### Looking through crystals that contain gallium for the right minimum direct gap

This example shows how to search 11 crystals that contain gallium for a minimum direct gap of 2.213 eV, to within 0.050 eV, by calculating the minimum direct gap of one candidate at a time with WC in GPAW. The crystal structures used here had already been relaxed with r2SCAN, which is a different method. We can make use of the mean atomic mass, which is known for every candidate and given in this table.

| candidate | structure | mean atomic mass (u) |
|---|---|---|
| YGa3InN5 | Imm2 | 48.29 |
| SrCaGaSbO6 | I-4 | 41.52 |
| AlGaAg2S4 | I-42m | 55.09 |
| Ga2O3 | C2/m | 37.49 |
| AgGaS2 | P-4m2 | 60.43 |
| Ga2SbP | Pmm2 | 73.05 |
| Ga5InN6 | P3m1 | 45.62 |
| Al2Ga6AsP7 | P3m1 | 47.75 |
| AgGaS2 | I-42d | 60.43 |
| AlGaAg2Te4 | I-4 | 102.86 |
| Ga2S3 | Cc | 47.13 |

We can use earlier results for crystals that contain gallium here: those with a higher mean atomic mass mostly have a smaller minimum direct gap, so this guides the choice.

We start with SrCaGaSbO6, whose minimum direct gap comes out as 1.890 eV.

Since the value is too low, we look for a lower mean atomic mass. Ga2O3 has 37.49 u, and its result is 2.196 eV.

That is close enough to the target of 2.213 eV, so the search ends with this crystal.